Adjusting the pressure to reach a required mean nearest-neighbour distance of GaGe2SbTe5 (P3m1)

At which pressure does the mean nearest-neighbour distance of GaGe2SbTe5 (P3m1) come to 2.8902 Å, within 0.0020 Å? This was determined from rev-vdW-DF2 calculations in Quantum ESPRESSO 7.5. Runs can only be performed at the following settings: 0, 1, 2, 3 and 4 GPa.

The initial run was done at 0 GPa and yields 2.9271 Å. The value so far is too high. Since pressure usually brings the atoms closer together, the next run uses 1 GPa, which gives 2.9140 Å. A linear estimate from the last two runs puts the target at about 2.8 GPa. The closest setting available, 3 GPa, was used and gives 2.8891 Å. This falls within the tolerance, so the search is complete after three runs.